We look for the strain along [111] under uniaxial stress at which InTe (rock salt) has a mean nearest-neighbour distance of 3.1147 Å, within 0.0008 Å, and run r2SCAN calculations in GPAW to find it. We can run the calculations only at -2.4, -1.2, 0, +1.2 and +2.4 %.

Starting at 0 %, we obtain 3.1062 Å. The current value is too low. Physics tells us that stretching a crystal usually moves its atoms apart. On that basis we pick +2.4 % next and get 3.1149 Å. The result falls within the tolerance, and we stop after two runs.